A target isotopically pure lattice thermal conductivity at 300 K among crystals of space group P6_3/mmc

Target: an isotopically pure lattice thermal conductivity at 300 K of 98.4 W/(m K), within 4.0 W/(m K), among 9 crystals of space group P6_3/mmc. Candidates are computed in turn with PET-OMAD-S in UPET. Each candidate's mean atomic mass is known beforehand and listed below.

| candidate | mean atomic mass (u) |
|---|---|
| YAgO2 | 57.19 |
| GaAgO2 | 52.40 |
| Si | 28.09 |
| Ga2O3 | 37.49 |
| YCuO2 | 46.11 |
| AlAgO2 | 41.71 |
| Sn | 118.71 |
| C | 12.01 |
| AlCuO2 | 30.63 |

For crystals of space group P6_3/mmc, earlier results suggest that the isotopically pure lattice thermal conductivity at 300 K is mostly lower where the mean atomic mass is higher, so the choice follows the mean atomic mass.

The first candidate, AlAgO2, gives 39.6 W/(m K). The result is too low. Next comes Ga2O3, whose mean atomic mass is lower (37.49 u). It gives 6.2 W/(m K). The result for Ga2O3 moved away from the target, against the rule of thumb, so mean atomic mass is not all that counts. The search goes on. To go up, the next choice is AlCuO2, whose mean atomic mass of 30.63 u is lower. It gives 47.1 W/(m K). The linear estimate from the last two results is a mean atomic mass of about 22.03 u. The closest remaining candidate is Si, at 28.09 u: 97.2 W/(m K). That matches the target of 98.4 W/(m K), so this is the crystal sought, found after four runs.